The question to be answered is at which pressure the density of RbSrLaTeO6 (F-43m) reaches 5.75 g/cm³, within 0.01 g/cm³. It is answered by calculations with PBE in VASP. Only a limited set of settings is available for the calculations, namely 0, 1.5, 3, 4.5 and 6 GPa.

A starting value of 5.55 g/cm³ is obtained at 0 GPa. The next setting is fixed by the observation that pressure raises the density. As the present value is too low, the run is made at 1.5 GPa. It gives 5.62 g/cm³. If the last two points are joined by a straight line, the target is met at roughly 4.3 GPa. At 4.5 GPa, the nearest setting that can be used, the result is 5.75 g/cm³. The required value, 5.75 g/cm³, is reproduced within the tolerance, and the search is concluded.

The table below lists the runs described above, in the order in which they were performed.

| pressure (GPa) | density (g/cm³) |
|---|---|
| 0 | 5.55 |
| 1.5 | 5.62 |
| 4.5 | 5.75 |